Searching crystals that contain tin for a target bulk modulus

Target: a bulk modulus of 23.42 GPa, within 5.00 GPa. Candidates: 8 crystals that contain tin. Method: PET-MAD-S 1.6 in UPET 0.3.1, one candidate per run.

Earlier calculations give the mean nearest-neighbour distance of each candidate:

| candidate | structure | mean nearest-neighbour distance (Å) |
|---|---|---|
| RbSnAs | P6_3mc | 2.97 |
| Ag3Sn | Cu3Au type | 2.99 |
| MgZn3Si2Sn2N8 | C2 | 1.87 |
| SiGeSn2O8 | C2/m | 1.86 |
| Si6GeSn | Cm | 2.39 |
| Sn4SeS7 | R3m | 2.59 |
| SiSn7 | P-43m | 2.72 |
| Na6WSnO8 | P2 | 2.08 |

Among crystals that contain tin, earlier results link a larger mean nearest-neighbour distance to a lower bulk modulus in most cases. The search uses this.

1. The search starts with Na6WSnO8, which gives 71.12 GPa.
2. Too high, so the search moves to a larger mean nearest-neighbour distance and takes Si6GeSn (2.39 Å), which yields 77.64 GPa.
3. For Si6GeSn, the result moved away from the target. The mean nearest-neighbour distance is only a rough guide, and another candidate comes next. Since the result lies above the target, SiSn7 comes next, with a larger mean nearest-neighbour distance of 2.72 Å. Its value is 42.39 GPa.
4. The last two results, joined by a straight line, place the target at a mean nearest-neighbour distance of about 2.90 Å. RbSnAs, at 2.97 Å, is nearest and gives 26.22 GPa.

This is the crystal the search was looking for.